Finding the pressure that gives CaClF (P4/nmm) a desired volume per atom

For CaClF (P4/nmm), the pressure is sought at which its volume per atom comes to 15.97 Å³, within 0.07 Å³, by means of r2SCAN calculations performed with VASP. Calculations are available only at 0, 2, 4 and 6 GPa, so the answer can be given only in terms of these settings.

The first run, at 0 GPa, gives 17.16 Å³. The value obtained so far is too high, and since pressure lowers the volume per atom, the next run was placed at 2 GPa, which gave 16.63 Å³.

From a straight line through the last two results, the target should be reached at about 4.5 GPa, and the run at the nearest available setting, 4 GPa, yields 16.19 Å³. This is closer to the target but still short of it, and the search therefore continues in the same direction at 6 GPa, which yields 15.82 Å³. The search ends without a setting that meets the tolerance. The target of 15.97 Å³ lies between the results at the neighbouring settings 4 GPa and 6 GPa, yet neither comes close enough, the nearer being 6 GPa with 15.82 Å³. A straight line between the two results would reach the target at about 5.2 GPa.